Using VASP 6.6.1 with LDA, 14 crystals of three elements are screened one at a time for a density of 10.853 g/cm³, within 0.300 g/cm³.

The mean atomic mass of every candidate is already known and is listed below.

| candidate | structure | mean atomic mass (u) |
|---|---|---|
| BaClF | P4/nmm | 63.9 |
| MgSiP2 | Pna2_1 | 28.6 |
| Sc2CdS4 | P1 | 47.2 |
| PtSnSe4 | P2/m | 104.9 |
| CeZrNi4 | F-43m | 77.7 |
| Al2AsP | P3m1 | 40.0 |
| MgSnO3 | P4mm | 38.2 |
| In3Ag2Au | Amm2 | 126.2 |
| Cd2TeS | P-4m2 | 96.1 |
| ZrTi4N5 | I4/mmm | 35.3 |
| TiFeO3 | R3c | 30.3 |
| TiCo2Si2 | I4/mmm | 44.4 |
| NbVSe4 | P-6m2 | 76.6 |
| NaBSe2 | P3m1 | 47.9 |

As earlier results for crystals of three elements show, a higher mean atomic mass usually means a higher density. Candidates are chosen with this in mind.

1. The first candidate is ZrTi4N5, and its density comes out as 6.035 g/cm³.
2. That is too low, so a crystal with a higher mean atomic mass is next: Cd2TeS, with a mean atomic mass of 96.1 u. It gives 5.635 g/cm³.
3. The result for Cd2TeS moved away from the target, against the rule of thumb, so mean atomic mass is not all that counts. The search continues. With the result too low, the search moves to In3Ag2Au, whose mean atomic mass is 126.2 u, a higher value. It yields 10.831 g/cm³.

Target of 10.853 g/cm³ met. This crystal is the one the search was after.